At which pressure does the change in volume per atom of ScAl2GaN4 (Cm) come to −5.0 %, within 0.2 %? We run PBEsol calculations in CP2K 2026.2 to find out. At present the workflow accepts just the settings 2.5, 5, 7.5 and 10 GPa.

We begin with a run at 7.5 GPa, which gives −3.9 %.

This is too high, and one run does not show which way to go, so we make a second run at 5 GPa. It gives −2.7 %.

The last two runs define a straight line that meets the target at roughly 9.8 GPa. We take 10 GPa, the nearest available setting, and obtain −5.1 %.

The value is close enough to −5.0 %, so no further runs follow.